Screening crystals of space group Cmmm for a target volume per atom

Among 8 crystals of space group Cmmm, we look for one with a volume per atom within 0.20 Å³ of 16.67 Å³. Calculations with optB88-vdW in Quantum ESPRESSO 7.5 are run for one candidate at a time. We already know the mean atomic mass of each candidate. The values are these:

```
candidate  mean atomic mass (u)
NbAg                        100
ZnAu3                       164
Sn3PbO8                      58
AgAu3                       175
CuAu3                       164
Ge3PbO8                      46
AgW                         146
AgMo                        102
```

For crystals of space group Cmmm, earlier results show that mean atomic mass and volume per atom mostly rise together: a higher mean atomic mass usually means a larger volume per atom. The choice follows from this.

For the first candidate, AgAu3, the calculation gives 17.85 Å³.

The result is above the target. We therefore turn to a crystal with a lower mean atomic mass, namely AgW (146 u), and obtain 16.68 Å³.

The search is therefore complete after two runs, and this crystal is the answer.